**Tuning the density of BaCaTi2O6 (Fm-3m) by biaxial strain in the (111) plane**

At which biaxial strain in the (111) plane does the density of BaCaTi2O6 (Fm-3m) reach 5.106 g/cm³, within 0.010 g/cm³? We answer this with rigid-ion Morse calculations in LAMMPS 22 Jul 2025. The choice of settings is limited to -1.5, -0.75, 0, +0.75 and +1.5 %.

At 0 %, the first calculation yields 5.042 g/cm³.

So far the result is too low. We know that stretching a crystal usually lowers its density. This points to -0.75 % as the next setting, which gives 5.099 g/cm³.

The value is close enough to the target, so the search ends after two runs.